Which of 14 single layers has an in-plane Young's modulus of 55 N/m, within 4 N/m? The in-plane Young's modulus is calculated with PET-OMAD-S in UPET, one candidate at a time. Each candidate's mean nearest-neighbour distance is already known from past calculations. The table gathers them in one place.

```json
[
  {"candidate": "Ga2TeSe", "mean nearest-neighbour distance (Å)": 2.50},
  {"candidate": "WS2", "mean nearest-neighbour distance (Å)": 2.40},
  {"candidate": "AlN", "mean nearest-neighbour distance (Å)": 1.80},
  {"candidate": "SnTe", "mean nearest-neighbour distance (Å)": 2.90},
  {"candidate": "TaWS4", "mean nearest-neighbour distance (Å)": 2.42},
  {"candidate": "Zn2PCl", "mean nearest-neighbour distance (Å)": 2.32},
  {"candidate": "Bi", "mean nearest-neighbour distance (Å)": 2.99},
  {"candidate": "MoSe2", "mean nearest-neighbour distance (Å)": 2.51},
  {"candidate": "HfSe2", "mean nearest-neighbour distance (Å)": 2.67},
  {"candidate": "PbF2", "mean nearest-neighbour distance (Å)": 2.47},
  {"candidate": "Si3C5", "mean nearest-neighbour distance (Å)": 1.60},
  {"candidate": "W2MoSe6", "mean nearest-neighbour distance (Å)": 2.52},
  {"candidate": "CaI2", "mean nearest-neighbour distance (Å)": 3.11},
  {"candidate": "SnBiSbSe4", "mean nearest-neighbour distance (Å)": 2.88}
]
```

Among single layers, a larger mean nearest-neighbour distance usually goes with a lower in-plane Young's modulus. The search uses this as a guide.

The first candidate is AlN. Its in-plane Young's modulus comes out at 105 N/m.

This is above the target. A candidate with a larger mean nearest-neighbour distance should help, and WS2 has one, at 2.40 Å. Its result is 134 N/m.

With WS2, the value went the wrong way. The mean nearest-neighbour distance clearly does not tell the whole story. We continue. With the value too high, a larger mean nearest-neighbour distance is sought, and CaI2 (3.11 Å) is selected. It returns 15 N/m.

Drawing a straight line through the last two results suggests a mean nearest-neighbour distance of about 2.87 Å. Next is SnBiSbSe4, which comes nearest with 2.88 Å. It returns 53 N/m.

This crystal matches 55 N/m closely enough. The search is over.